# Selecting among crystals that contain ruthenium by maximum zone-centre phonon frequency without LO shift

We look for a crystal with a maximum zone-centre phonon frequency without LO shift of 278.82 cm⁻¹, within 10.00 cm⁻¹, among 10 crystals that contain ruthenium. Candidates are calculated one at a time with PBE, using GPAW 26.7.0. Each candidate's mean atomic mass is already available and is shown in the table below.

| candidate | structure | mean atomic mass (u) |
|---|---|---|
| VRuSi | half-Heusler | 60.0 |
| RuAsP | Pmn2_1 | 69.0 |
| NbRu | CsCl type | 97.0 |
| ScRu | CsCl type | 73.0 |
| Ti2RuRe | Heusler | 95.8 |
| IrRu | P4/mmm | 146.6 |
| CoRuSiGe | P4mm | 65.2 |
| Al4CuRu | I422 | 45.4 |
| AlCuRu | half-Heusler | 63.9 |
| Sr2RuMoO6 | I4/m | 46.8 |

Since earlier results for crystals that contain ruthenium mostly pair a higher mean atomic mass with a lower maximum zone-centre phonon frequency without LO shift, the mean atomic mass of each candidate serves as a guide to its maximum zone-centre phonon frequency without LO shift.

A first calculation for AlCuRu gives a maximum zone-centre phonon frequency without LO shift of 262.64 cm⁻¹. Since the value is too low, the next choice is Sr2RuMoO6, with a lower mean atomic mass of 46.8 u. The result is 707.28 cm⁻¹. That is too high. A candidate with a higher mean atomic mass is needed, so VRuSi (60.0 u) comes next and gives 276.15 cm⁻¹. This is the crystal the search was looking for.